We look for a maximum zone-centre phonon frequency without LO shift of 373.1 cm⁻¹, within 30.0 cm⁻¹, among 13 crystals that contain barium. The maximum zone-centre phonon frequency without LO shift is calculated with PET-OMat-S in UPET, one candidate at a time.

We already know the bulk modulus of each candidate from earlier calculations:

| candidate | structure | bulk modulus (GPa) |
|---|---|---|
| CsBaI3 | cubic perovskite | 11 |
| Ba2TaSbO6 | P4/mmm | 119 |
| Ba2FeNiO6 | P4/mmm | 103 |
| BaHfTi2O6 | P4/mmm | 166 |
| Ba2YNbO6 | Fm-3m | 133 |
| BaTi2Sb2S | P4/mmm | 58 |
| BaTiH2Se2 | Pmm2 | 65 |
| BaZrAl2O6 | P4/mmm | 184 |
| K3BaSe2Cl | P4/mmm | 18 |
| BaMoS3 | P6_3/mmc | 49 |
| Ba2CuWSe6 | I4/m | 45 |
| BaSrMgReO6 | F-43m | 128 |
| KBaAl2Au2 | Cm | 32 |

Earlier results give us a rule of thumb for crystals that contain barium. When the bulk modulus is higher, the maximum zone-centre phonon frequency without LO shift is mostly higher too. This guides which candidate we try.

First candidate: KBaAl2Au2. Its maximum zone-centre phonon frequency without LO shift is 250.2 cm⁻¹. We are below the target. So we look for a higher bulk modulus. BaMoS3, at 49 GPa, gives 355.1 cm⁻¹. That is close enough to 373.1 cm⁻¹. This crystal is the one we wanted.